## How the biaxial strain in the (001) plane must be set to reach the wanted density in Ba2TiSnO6 (P4mm)

We seek the biaxial strain in the (001) plane at which Ba2TiSnO6 (P4mm) has a density of 6.354 g/cm³ (tolerance 0.007 g/cm³). The density is calculated with PBE, using GPAW 26.7.0. Restrict the search to -1, -0.5, 0, +0.5 and +1 %, since these are the only settings at which runs can be carried out.

Run 1 at +1 %: 6.306 g/cm³.

The current result is too low. Given that stretching a crystal usually lowers its density, +0.5 % is the sensible next choice, and it yields 6.341 g/cm³.

Continuing in the same direction, at -0.5 % the result is 6.411 g/cm³.

The target lies between the results at -0.5 % and +0.5 %, so we try 0 %, in between. It gives 6.377 g/cm³.

The target of 6.354 g/cm³ falls between the results for 0 % and +0.5 %, which are adjacent settings, yet neither result is within the tolerance. We therefore report the closest, +0.5 %, at 6.341 g/cm³. Linear interpolation between the two places the target at roughly +0.32 %.